We look among 8 crystals of the CsCl type for one whose Fermi velocity equals 8.93 ×10⁵ m/s to within 0.20 ×10⁵ m/s. Each candidate in turn receives an RPBE calculation in VASP.

The starting point is the mean nearest-neighbour distance of each candidate, which earlier calculations supply as follows.

| candidate | mean nearest-neighbour distance (Å) |
|---|---|
| CuSn | 2.95 |
| CoSi | 2.43 |
| AlRu | 2.61 |
| MnZn | 2.64 |
| ZrOs | 2.86 |
| AlCu | 2.62 |
| CoB | 2.16 |
| YZn | 3.14 |

Within crystals of the CsCl type, a crystal with a larger mean nearest-neighbour distance mostly also has a higher Fermi velocity, according to earlier results. The choice of the next candidate rests on this.

A first calculation, for CoSi, returns 2.52 ×10⁵ m/s. This result is too low, so we turn to a crystal with a larger mean nearest-neighbour distance: CuSn, whose mean nearest-neighbour distance is 2.95 Å. It gives 11.87 ×10⁵ m/s. A linear estimate from the last two results places the target near a mean nearest-neighbour distance of 2.79 Å. We take ZrOs, the closest of those left at 2.86 Å, and obtain 8.92 ×10⁵ m/s. The crystal therefore satisfies the condition, and the search stops here.